### Finding the biaxial strain in the (0001) plane that gives Co2RhRu (P3m1) a chosen Fermi velocity

Calculations with PBEsol in GPAW seek the biaxial strain in the (0001) plane at which the Fermi velocity of Co2RhRu (P3m1) equals 3.62 ×10⁵ m/s, within 0.01 ×10⁵ m/s. Calculations are available only at -1.5, -0.75, 0, +0.75 and +1.5 %.

The first run, at 0 %, gives 3.65 ×10⁵ m/s. The result is too high. A second run at +0.75 % shows the direction. It gives 3.62 ×10⁵ m/s. The result lies within the tolerance. No further runs were needed.